Which of 12 crystals of space group R3m has a maximum zone-centre phonon frequency without LO shift of 213.20 cm⁻¹, within 20.00 cm⁻¹? Candidates are run in turn with PET-MAD-S 1.6 in UPET. Starting point: volume per atom per candidate, from earlier calculations.

\begin{tabular}{lr}
\hline
candidate & volume per atom (Å³) \\
\hline
ZnCdTeSe & 28.66 \\
Sn2Pb2SeS3 & 26.43 \\
InCuSe2 & 24.45 \\
Al5P3N2 & 16.07 \\
GaInAs2 & 25.66 \\
HfSi4Ge4C & 19.75 \\
Ga7AsP6 & 20.57 \\
Ga7Sb6As & 28.03 \\
YSc2In2N5 & 12.44 \\
ZnSn3Te3Se & 38.87 \\
AlInB2As4 & 19.31 \\
AlIn4Sb3P2 & 29.99 \\
\hline
\end{tabular}

Earlier results for crystals of space group R3m show that those with a larger volume per atom mostly have a lower maximum zone-centre phonon frequency without LO shift. This guides the choice of candidates. Run 1: Ga7Sb6As, 255.18 cm⁻¹. The result is too high. AlIn4Sb3P2, with a larger volume per atom (29.99 Å³), follows and gives 318.00 cm⁻¹. Against the rule of thumb, the result for AlIn4Sb3P2 increased the distance to the target. Volume per atom does not account for everything, so further candidates are calculated. Since the result is above target, ZnSn3Te3Se is chosen for its larger volume per atom of 38.87 Å³. It gives 211.68 cm⁻¹. The search ends here with this crystal. Total: three runs.